Using MACE at the MACE-MPA-0 level, we search for the biaxial strain in the (110) plane at which Sr3Ru2O7 (I4/mmm) attains a volume per atom of 13.621 Å³, to within 0.030 Å³. The search is restricted to the discrete settings -2, -1, 0, +1 and +2 %.

The search begins at 0 %, where the value is 13.503 Å³. The present value is too low. Because stretching a crystal usually gives it more volume, the appropriate next setting is +2 %, and this yields 13.773 Å³. A linear estimate from the two latest runs gives approximately +0.9 %. Running at the nearest available setting, +1 %, yields 13.635 Å³. As this matches 13.621 Å³ within the tolerance, the procedure is complete after three runs.